This search covers 10 crystals that contain germanium. The target is a band gap of 5.897 eV, within 0.200 eV. r2SCANh calculations in VASP are run for one candidate at a time. All calculations start from structures that PBE had already relaxed.

The known mean atomic mass of each candidate is given in the following table.

```json
[
  {"candidate": "SiGe3O8", "structure": "P3", "mean atomic mass (u)": 31.2},
  {"candidate": "GeO2", "structure": "P6_322", "mean atomic mass (u)": 34.9},
  {"candidate": "SiGeO4", "structure": "C222_1", "mean atomic mass (u)": 27.5},
  {"candidate": "Si3Ge", "structure": "P-3m1", "mean atomic mass (u)": 39.2},
  {"candidate": "ZrHf2GeO8", "structure": "Amm2", "mean atomic mass (u)": 54.1},
  {"candidate": "Zn2GeSnO6", "structure": "Ima2", "mean atomic mass (u)": 41.8},
  {"candidate": "Ti2CdGeO6", "structure": "R3", "mean atomic mass (u)": 37.7},
  {"candidate": "Si4GeSnO12", "structure": "C2", "mean atomic mass (u)": 27.5},
  {"candidate": "ZnGeO3", "structure": "Ibam", "mean atomic mass (u)": 37.2},
  {"candidate": "Si7Ge", "structure": "P-43m", "mean atomic mass (u)": 33.7}
]
```

Among crystals that contain germanium, a higher mean atomic mass mostly goes with a smaller band gap. The search uses this rule to choose the next candidate.

Candidate one is ZrHf2GeO8. Its calculated band gap is 3.782 eV.

The target is higher than this result. A candidate with a lower mean atomic mass is therefore chosen. Zn2GeSnO6, at 41.8 u, gives 3.123 eV.

The result for Zn2GeSnO6 runs against the rule. Clearly mean atomic mass is not the only factor. To raise the result, we selected SiGeO4, whose mean atomic mass of 27.5 u was lower, and obtained 5.836 eV.

This crystal fulfils the target of 5.897 eV. The search is complete.